The target is an electron affinity of 1.608 eV, within 0.100 eV. There are 11 films that contain carbon to choose from. Each is calculated in turn with LDA in VASP. Before these calculations, the structures had been relaxed with r2SCAN.

For each candidate, earlier calculations provide the band gap. These values are given in the table.

| candidate | crystal structure | film | band gap (eV) |
|---|---|---|---|
| GeSiC2(100) | P-4m2 | 11.0 Å, H-capped | 1.8 |
| ZrHfC2(10-10) | R-3m | 3.8 Å | 0.3 |
| TiSiC2(11-20) | P3m1 | 9.7 Å | 0.9 |
| Ge5C(11-20) | P3m1 | 3.8 Å | 0.4 |
| Si3Ge2C(11-20) | P3m1 | 3.6 Å | 0.6 |
| Na2PdC2(11-20) | P-3m1 | 8.9 Å | 0.6 |
| Rb2PdC2(11-20) | P-3m1 | 10.7 Å | 1.2 |
| Na5LiC6(010) | Imm2 | 12.1 Å | 3.3 |
| Li2CN2(100) | I4/mmm | 3.7 Å | 3.6 |
| Si3Ge4C(11-20) | P3m1 | 3.7 Å | 0.7 |
| LaCO(010) | C2/m | 7.9 Å | 2.7 |

Among films that contain carbon, a larger band gap mostly goes with a smaller electron affinity. This follows from earlier results and guides the search.

For GeSiC2(100), the first candidate, the calculated electron affinity is 3.001 eV. Since the value is too high, we move to a larger band gap. The candidate is Na5LiC6(010) (3.3 eV), which gives 1.634 eV. This is the crystal we were looking for. No more candidates are needed.